# Identifying, among crystals that contain selenium, a crystal of given maximum zone-centre phonon frequency without LO shift

Among 16 crystals that contain selenium, one with a maximum zone-centre phonon frequency without LO shift of 340.8 cm⁻¹ to within 8.0 cm⁻¹ is sought. Candidates are calculated one after another, using PBE+D3(BJ) in the unnamed code. Earlier calculations give the following values of mean nearest-neighbour distance for the candidates.

\begin{tabular}{lrr}
\hline
candidate & structure & mean nearest-neighbour distance (Å) \\
\hline
NbWSeS3 & P3m1 & 2.458 \\
ZrHf2Te3Se3 & P3m1 & 2.740 \\
NbPtSe4 & P2/m & 2.553 \\
Ni2TeSe & P4mm & 2.397 \\
Ga2Cu2Se3S & P3m1 & 2.394 \\
ScSbTe2Se & R3m & 2.858 \\
Ga2Tl2TeSe3 & P3m1 & 2.641 \\
Zr4Te3Se3S2 & P3m1 & 2.703 \\
NbSe2Br2 & C2/m & 2.543 \\
Ge2SeS3 & P3m1 & 2.447 \\
Zr3Se4S2 & C2/m & 2.611 \\
TaSnSe4 & P2/m & 2.619 \\
BiSbSe3 & R3m & 2.865 \\
ZnPbTeSe & Pmm2 & 2.714 \\
ReSeS & P-6m2 & 2.466 \\
Al2SeS2 & P-3m1 & 2.267 \\
\hline
\end{tabular}

Within crystals that contain selenium, earlier results associate a larger mean nearest-neighbour distance mostly with a lower maximum zone-centre phonon frequency without LO shift, which guides the choice.

The first candidate is ScSbTe2Se, with a calculated maximum zone-centre phonon frequency without LO shift of 242.6 cm⁻¹.

Since the value falls short of the target, the search moves to a smaller mean nearest-neighbour distance and takes Ga2Tl2TeSe3 (2.641 Å). Its result is 237.1 cm⁻¹.

For Ga2Tl2TeSe3, the result departs from the target instead of approaching it. This indicates that the mean nearest-neighbour distance does not account for everything. The search continues nonetheless. As the result lies below the target, NbWSeS3 is chosen next for its smaller mean nearest-neighbour distance of 2.458 Å. It yields 410.1 cm⁻¹.

Joining the two latest results by a straight line gives a mean nearest-neighbour distance of roughly 2.531 Å for the target. Among those left, NbSe2Br2, with 2.543 Å, lies nearest. Its result is 337.4 cm⁻¹.

This lies within the tolerance, which identifies this crystal as the one sought.